Sought: the strain along [100] under uniaxial stress that gives Hf2Ti6CN3 (C2/m) a density of 7.50 g/cm³, within 0.01 g/cm³. All runs were made with PBEsol in VASP 6.6.1. No settings other than -4.5, -3, -1.5 and 0 % were considered in the calculations.

A first run is made at 0 %. It gives 7.42 g/cm³. The next run used -1.5 %, which gave 7.46 g/cm³. This setting was chosen on the side indicated by physics, since stretching a crystal usually lowers its density and the preceding value was too low. A linear estimate through the last two results gives about -3.0 %. The closest available setting, -3 %, is used next and yields 7.50 g/cm³. The deviation from the target is within the tolerance. The search was therefore closed.

A complete record of the runs, arranged in the order in which they were made, is given in the table below.

| strain (%) | density (g/cm³) |
|---|---|
| 0 | 7.42 |
| -1.5 | 7.46 |
| -3 | 7.50 |